The question here is which of 12 crystals of space group R-3 reaches a band gap of 2.6 eV, give or take 0.2 eV. We calculated the band gap one candidate at a time, using r2SCAN in GPAW. All crystal structures come from an earlier relaxation with PBE. For every candidate the mean atomic mass is already known, and we list it here.

```
candidate  mean atomic mass (u)
Cu5AgSn6                   94.8
Ba2TaBiO6                  76.1
MgHfO3                     50.2
BaSnF6                     46.3
LiTaO3                     47.2
InTlF6                     54.1
CaSnBi2O6                  67.3
Cu2IrOsO6                  60.6
Na2MgC2O6                  17.3
Al3GaO6                    24.7
Ge                         72.6
CaSnB2O6                   27.6
```

Previous results for crystals of space group R-3 suggest that the mean atomic mass and the band gap tend to move in opposite directions: a higher mean atomic mass mostly means a smaller band gap. We let this guide our choice.

1. First we calculated Cu5AgSn6: 0.0 eV.
2. The value is below the target, so we picked CaSnBi2O6, which has a lower mean atomic mass (67.3 u). Its result is 3.1 eV.
3. A straight line through the last two results puts the target at a mean atomic mass of about 71.7 u. Of the candidates left, Ge comes nearest (72.6 u), and it gives 0.0 eV.

We made three runs in total and did not find the crystal we were after. From what we have seen so far, and following the rule that guided the search, its mean atomic mass should be somewhere between 67.3 u and 72.6 u. Unfortunately, no candidate we have not tried yet lies between those two values. The best we managed was 3.1 eV, for CaSnBi2O6.